### Finding the strain along [010] under uniaxial stress that gives FeNi (C2/m) a target volume per atom

Calculations with PBE in the unnamed code are used to find out at which strain along [010] under uniaxial stress the volume per atom of FeNi (C2/m) equals 11.49 Å³, to within 0.02 Å³. No run can be made at settings other than -3, -1.5, 0, +1.5 and +3 %.

A first run is made at 0 %. It gives 11.36 Å³. The current result is too low. Since stretching a crystal usually gives it more volume, the next setting is chosen on the side that corrects this, which is +3 %. It gives 11.49 Å³. With this result inside the tolerance, the workflow stops, having used two runs in total.